Which of 8 crystals of space group I-42d that contain tellurium has a band gap of 3.21 eV, within 0.05 eV? We calculate the band gap of one candidate at a time with HSE06 in VASP 6.6.1. The atomic positions and cell shapes are relaxed beforehand with PBE. The following table gives the known mean atomic mass of each candidate.

```json
[
  {"candidate": "AgInTe2", "mean atomic mass (u)": 119},
  {"candidate": "GaCuTe2", "mean atomic mass (u)": 97},
  {"candidate": "La2CdTe4", "mean atomic mass (u)": 129},
  {"candidate": "AlCuTe2", "mean atomic mass (u)": 86},
  {"candidate": "LiGaTe2", "mean atomic mass (u)": 83},
  {"candidate": "MnCdTe2", "mean atomic mass (u)": 106},
  {"candidate": "LiInTe2", "mean atomic mass (u)": 94},
  {"candidate": "LiAlTe2", "mean atomic mass (u)": 72}
]
```

In earlier results for crystals of space group I-42d that contain tellurium, candidates whose mean atomic mass is higher mostly have a band gap that is smaller. This guides which one the search tries. The search starts with AlCuTe2. Its band gap is 1.95 eV. Since the value lies below the target, we choose LiAlTe2 for its lower mean atomic mass, 72 u. Its result is 3.18 eV. After two runs, LiAlTe2 delivers 3.18 eV and meets the target.